The aim was a density of 7.637 g/cm³ for ZrHf2TiSi4 (Pm), to within 0.007 g/cm³, by adjusting the strain along [100] under uniaxial stress. The calculations used SevenNet-0 in SevenNet. Runs are possible at -4.5, -3, -1.5 and 0 % and at no other settings.

At 0 %, the calculation gives 7.500 g/cm³.

At this point the result is too low. It is known that stretching a crystal usually lowers its density, so the search moves to -1.5 %. This gives 7.545 g/cm³.

Drawing a straight line through the two most recent points puts the target near -4.6 %, so the next run is at -4.5 %, the closest setting available, and it yields 7.638 g/cm³.

This meets the target within the tolerance. The search is complete after three runs.